The task is to find, among 12 crystals of three elements, one with a transverse speed of sound of 2.86 km/s to within 0.09 km/s. I run MACE-MPA-0 in MACE 0.3.16 for one candidate after another.

The mean nearest-neighbour distance of each candidate is known from earlier calculations and is listed below.

| candidate | mean nearest-neighbour distance (Å) |
|---|---|
| HfTaB2 (P4/mmm) | 2.36 |
| Ni3Au3Sn2 (Pm) | 2.64 |
| Co2NiRu (P3m1) | 2.49 |
| Na6Te5O (P31m) | 2.69 |
| Ni2SnBi (P-3m1) | 2.62 |
| Ga5P4N (R3m) | 2.26 |
| HfTi3N4 (Pm-3m) | 2.17 |
| LuWO4 (Cmmm) | 2.03 |
| InCoNi (P3m1) | 2.52 |
| TaCo6Ge6 (P6/mmm) | 2.43 |
| ZrWC2 (P-6m2) | 2.20 |
| Zn2TeSe (P-6m2) | 2.75 |

The choice follows what earlier results show for crystals of three elements, namely that the transverse speed of sound tends to fall as the mean nearest-neighbour distance rises.

The first candidate is Na6Te5O, with a transverse speed of sound of 1.27 km/s.

That is too low, so I take a crystal with a smaller mean nearest-neighbour distance next: HfTaB2, whose mean nearest-neighbour distance is 2.36 Å. It gives 3.40 km/s.

The straight line through the last two results crosses the target at a mean nearest-neighbour distance near 2.44 Å. The nearest candidate still open is TaCo6Ge6, with 2.43 Å, and its result is 2.92 km/s.

That matches the target of 2.86 km/s within the tolerance, and I stop after three runs.